The aim is to find the strain along [110] under uniaxial stress at which MgSiP2 (I-42d) has a volume per atom of 21.110 Å³, to within 0.009 Å³. Each run uses SevenNet-0 in SevenNet. No setting other than -2, -1, 0, +1 and +2 % is available for a run.

The first run, at 0 %, gives 21.201 Å³.

The value so far is too high. Since stretching a crystal usually gives it more volume, the next setting is -2 %. It gives 21.105 Å³.

This is within the tolerance, and the search ends.

Interpolation between the runs gives about -1.90 % for a value of exactly 21.110 Å³.